At which strain along [001] under uniaxial stress does the minimum direct gap of Li2O (antifluorite) equal 6.04 eV, within 0.02 eV? The question is answered by r2SCAN+D4 calculations in the unnamed code. Runs are restricted to the settings 0, +1.5, +3 and +4.5 %.

At 0 %, the first run yields 6.27 eV. At the limit of the range the value obtained was higher than required. The search therefore moves inward to +1.5 %, for which the calculation gives 6.15 eV.

Drawing a straight line through the two latest results gives about +2.9 % for the target. The run is made at +3 %, the nearest available setting, and yields 6.04 eV. This result lies within the tolerance, and the search ended.